Aim of this series: pick out, from 11 antimony-doped crystals, a crystal with a substitution energy of 1.56 eV within 0.10 eV, calculating one candidate at a time with r2SCAN in VASP.

Earlier calculations had given the distance to the site's neighbours for every candidate. These values are listed below.

```
candidate  crystal structure                      defect  mean distance to neighbours (Å)
GeSiC2                 P-4m2  Sb-doped, cell of 32 atoms                             2.09
ScN                 P6_3/mmc  Sb-doped, cell of 32 atoms                             2.53
ZnHgS2                   R3m  Sb-doped, cell of 28 atoms                             2.67
Sn3PbTe4                Cmmm  Sb-doped, cell of 32 atoms                             3.10
NbCr2            cubic Laves  Sb-doped, cell of 24 atoms                             2.62
Si2GeC                  P3m1  Sb-doped, cell of 36 atoms                             2.46
Si9Ge                    I-4  Sb-doped, cell of 30 atoms                             2.57
CdSnSe2               P4/mmm  Sb-doped, cell of 32 atoms                             2.94
PbF2                fluorite  Sb-doped, cell of 24 atoms                             2.75
Si3Ge3N8                P31c  Sb-doped, cell of 28 atoms                             2.03
ZrHfGe2O8                I-4  Sb-doped, cell of 24 atoms                             2.00
```

For antimony-doped crystals, earlier results showed distance to the site's neighbours and substitution energy moving in opposite directions: where the distance to the site's neighbours was larger, the substitution energy was mostly lower. The candidates were chosen accordingly. The first crystal calculated was Sb-doped ScN, with a result of 7.85 eV. To bring the value down toward the target, a larger distance to the site's neighbours was tried: Sb-doped CdSnSe2, at 2.94 Å, which gave 1.51 eV. The value fell within the tolerance, so the search ended with this crystal.